Which of 15 crystals that contain indium has a band gap of 2.804 eV, to within 0.100 eV? Candidates are calculated one after another with LDA in GPAW. Relaxation of the crystal structures had been carried out beforehand with PBEsol. The values of the mean atomic mass, known beforehand for all candidates, are given in the table below.

<table>
<tr><th>candidate</th><th>mean atomic mass (u)</th></tr>
<tr><td>Al2GaInO6 (R3)</td><td>33.45</td></tr>
<tr><td>In2AsP (F-43m)</td><td>83.88</td></tr>
<tr><td>InAgTeS (R3m)</td><td>95.59</td></tr>
<tr><td>NbMnInCo (F-43m)</td><td>80.40</td></tr>
<tr><td>ScInO3 (R3c)</td><td>41.55</td></tr>
<tr><td>YSc2InN4 (P2/m)</td><td>43.71</td></tr>
<tr><td>Al4GaInAs6 (P3m1)</td><td>61.83</td></tr>
<tr><td>ScAl2InO6 (Imm2)</td><td>30.97</td></tr>
<tr><td>Ti4In2CN (P-3m1)</td><td>55.89</td></tr>
<tr><td>In6Te7 (P2_1/m)</td><td>121.70</td></tr>
<tr><td>In2O3 (R-3c)</td><td>55.53</td></tr>
<tr><td>Ga3InSb2As2 (Pm)</td><td>89.67</td></tr>
<tr><td>AlIn2N3 (Cmc2_1)</td><td>49.77</td></tr>
<tr><td>YScInN3 (P3m1)</td><td>48.45</td></tr>
<tr><td>InTlSbN (P3m1)</td><td>113.74</td></tr>
</table>

Earlier results for crystals that contain indium show that those with a higher mean atomic mass mostly have a smaller band gap. This trend guides the choice of the next candidate.

The search begins with InTlSbN, for which the calculated band gap is 0.000 eV. This lies below the target. With its lower mean atomic mass of 41.55 u, ScInO3 is calculated next and gives 2.796 eV. This lies within the tolerance around the target of 2.804 eV, so this crystal is the one sought. The search required two runs.